### Screening crystals that contain tungsten for a desired formation energy

Calculations with PET-OMat-S+D3(BJ) in UPET are made for one candidate after another, to find which of 11 crystals that contain tungsten has a formation energy of -0.184 eV/atom within 0.020 eV/atom.

Earlier calculations give the mean nearest-neighbour distance of each candidate, listed below.

| candidate | mean nearest-neighbour distance (Å) |
|---|---|
| W2SeS3 (Cm) | 2.43 |
| WMo4S10 (Cm) | 2.40 |
| WSeS (P-3m1) | 2.47 |
| W4TeSe4S3 (P3m1) | 2.50 |
| WMoSe3S (Pmn2_1) | 2.47 |
| W2Se3S (Pmm2) | 2.49 |
| W2TeSe3 (Imm2) | 2.57 |
| WMoTe2S2 (Cm) | 2.50 |
| W2SeS3 (Pmm2) | 2.43 |
| W3MoTe4Se4 (Pm) | 2.60 |
| W2Te3Se (P-3m1) | 2.66 |

Previous calculations on crystals that contain tungsten show a tendency for the formation energy to be higher when the mean nearest-neighbour distance is larger, and this informs the selection. The search begins with WMo4S10. Its formation energy is calculated as -0.999 eV/atom. As the value is below the target, W2Te3Se is tried next, having a larger mean nearest-neighbour distance (2.66 Å). It yields -0.179 eV/atom. This crystal is the one sought, and the search ends here.